At what pressure does the minimum direct gap of Ba2Sc4ZrHfO12 (Pm) come to 3.711 eV, within a tolerance of 0.006 eV? Calculations with PBEsol in VASP are used to find out. For this question the available runs cover 0, 4, 8 and 16 GPa only.

A first calculation at 0 GPa returns 3.586 eV.

The opening run sat at the end of the available range and fell short of the target. Only one direction is left to try, so 4 GPa follows, with a result of 3.623 eV.

A linear estimate from the last two results puts the target near 13.5 GPa, so the next run is at 16 GPa, the closest setting available, and gives 3.711 eV.

The value is close enough to the target of 3.711 eV, which ends the search after three runs.

The following table gathers all of these runs in the order in which they were carried out.

```
pressure (GPa)  minimum direct gap (eV)
0                                 3.586
4                                 3.623
16                                3.711
```